**Crystals of three elements: locating a crystal by its mean nearest-neighbour distance**

Calculations with PET-MAD-S 1.6 in UPET 0.3.1, done one candidate at a time, were used to find which of 12 crystals of three elements has a mean nearest-neighbour distance of 2.60 Å, within 0.03 Å. Known beforehand for each candidate is its mean atomic mass:

| candidate | structure | mean atomic mass (u) |
|---|---|---|
| BaHgBi | P-6m2 | 182.3 |
| Si4GeC | Pm | 32.8 |
| Al2PN | R3m | 24.7 |
| CoAgO2 | R-3m | 49.7 |
| Ag2PbO2 | C2/c | 91.0 |
| AlBN2 | R3m | 16.5 |
| InCu6Bi | Pmm2 | 88.1 |
| MgHF | half-Heusler | 14.8 |
| NbSiC | P4/nmm | 44.3 |
| NbTlSi2 | P6_3mc | 88.4 |
| CuPd2Bi | P-6m2 | 121.3 |
| Zr4CoAu | I422 | 103.5 |

Earlier results for crystals of three elements show that those with a higher mean atomic mass mostly have a larger mean nearest-neighbour distance. That guides the choice here.

1. Al2PN first: 2.02 Å.
2. Below target, so the next candidate has a higher mean atomic mass: NbTlSi2 at 88.4 u. It gives 2.59 Å.

That is close enough to 2.60 Å to be within the tolerance, so this crystal is the one sought.